Among 15 crystals of space group Imm2, find one with a minimum direct gap of 2.63 eV to within 0.10 eV. Each candidate needs its own PBEsol calculation in GPAW.

From earlier calculations we have the volume per atom of all candidates. The table lists them.

```
candidate    volume per atom (Å³)
Zn2BeS3                     17.44
Mg2Zn3Te5                   29.93
Al2GaIn2Sb5                 30.91
BaCaTi2O6                   12.22
ZrSi2GeO8                    9.55
SiCO4                       12.40
Zn2BeSeS2                   18.37
Cd3SeS2                     25.68
Si2Sn                       24.37
TiSiO4                      21.18
Al4Cu4Se7S                  20.96
Mg2Hg3Te5                   34.02
AlGa4As5                    23.02
ZnSiO3                       8.81
Si4Ge5Sn                    22.66
```

For crystals of space group Imm2, earlier results link volume per atom and minimum direct gap. Where the volume per atom is larger, the minimum direct gap is mostly smaller. That steers the search.

1. Al4Cu4Se7S comes first. Its minimum direct gap is 0.71 eV.
2. That is too low. So we pick a crystal with a smaller volume per atom: BaCaTi2O6, whose volume per atom is 12.22 Å³. It gives 2.28 eV.
3. A straight line through the last two results puts the target at a volume per atom of about 10.27 Å³. Of the candidates left, ZrSi2GeO8 comes nearest, at 9.55 Å³, and it gave 2.61 eV.

That matches 2.63 eV. The search ends after three runs.